**Tuning the Drude plasma energy of ScAl3 (Cu3Au type) by pressure**

Using PBEsol in the unnamed plane-wave code, I searched for the pressure at which ScAl3 (Cu3Au type) has a Drude plasma energy of 5.75 eV, within 0.01 eV. Calculations are possible at 0, 2.5, 5 and 10 GPa only, and at no other setting.

My first run was at 2.5 GPa, and the result is 5.82 eV. The value is too high. With a single run the direction is not yet clear, so I tried 5 GPa next, which gives 5.88 eV. A straight line through the last two runs reaches the target at about −0.4 GPa. The nearest setting available is 0 GPa, which gives 5.75 eV. I accepted this value, since it lies within the tolerance, and made no further runs.